The target is a density of 8.17 g/cm³ for PbTiO3 (R3m), with a tolerance of 0.01 g/cm³, and the setting to be varied is the strain along [0001] under uniaxial stress. The calculations are done with PBEsol in Quantum ESPRESSO 7.5. The calculations are possible at the settings -2, -1, 0, +1 and +2 % and at no others.

The search begins at +1 %, where the result is 8.12 g/cm³.
So far the value is too low. Since stretching a crystal usually lowers its density, the next setting should lie on the side that corrects this, and -1 % was chosen. It gave 8.23 g/cm³.
By a linear estimate from the two most recent runs, the target lies at about +0.1 %. The calculation at the nearest available setting, 0 %, gives 8.17 g/cm³.
This result lies close enough to the target, so no further runs are needed.